# Screening crystals that contain copper for a target effective electron mass

Which of these 12 crystals that contain copper has an effective electron mass of 0.617 mₑ, within 0.010 mₑ? The effective electron mass is calculated with LDA in CP2K 2026.2, one candidate at a time. For each candidate, the band gap is known from earlier calculations:

\begin{tabular}{lr}
\hline
candidate & band gap (eV) \\
\hline
ScInCu2O4 (C2/m) & 1.1 \\
CuBiPCl (P3m1) & 0.4 \\
Ga2CuPS2 (I-4m2) & 0.4 \\
ScGaCu2O4 (P-3m1) & 1.1 \\
AlCuI3Br (Cm) & 0.4 \\
AlInCu2O4 (P-3m1) & 0.6 \\
Sc2InCu3O6 (C2/m) & 1.8 \\
Al2GaCu3O6 (C2/m) & 1.7 \\
GaInCu2O4 (C2/m) & 0.4 \\
GaCuO2 (P6\_3/mmc) & 0.9 \\
AlCuF4 (P-43m) & 0.4 \\
KNa2CuO2 (I4mm) & 1.7 \\
\hline
\end{tabular}

In earlier results for crystals that contain copper, the ones with a larger band gap mostly had a larger effective electron mass as well. This serves as a guide for the search. A first calculation for GaInCu2O4 yields an effective electron mass of 0.450 mₑ. To bring the value up, a crystal with a larger band gap is needed. GaCuO2, with a band gap of 0.9 eV, gives 0.469 mₑ. That is below the target. Next comes ScInCu2O4, with a larger band gap of 1.1 eV, and it gives 0.487 mₑ. Since the result is below the target, a crystal with a larger band gap comes next. Al2GaCu3O6, at 1.7 eV, gives 0.613 mₑ. With 0.613 mₑ, Al2GaCu3O6 meets the target of 0.617 mₑ, after four runs.